This search finds the pressure that gives LiBr (rock salt) a band gap of 5.117 eV, within 0.040 eV. Each run is a PBE calculation in FLEUR. All calculations use structures previously relaxed with r2SCAN. No setting other than 0, 1.5, 3 and 6 GPa can be run.

Starting at 0 GPa, the value is 5.038 eV. An extreme setting was tried first and returned a value below the target. The search continues on the one side left, with 3 GPa, which gives 5.447 eV.

The target lies between the results at 0 GPa and 3 GPa, so the next run is at 1.5 GPa. It gives 5.245 eV. The search ends without a match. The neighbouring settings 0 GPa and 1.5 GPa give results on either side of 5.117 eV, both outside the tolerance. 0 GPa comes closest, with 5.038 eV. Linear interpolation puts the target at about 0.6 GPa.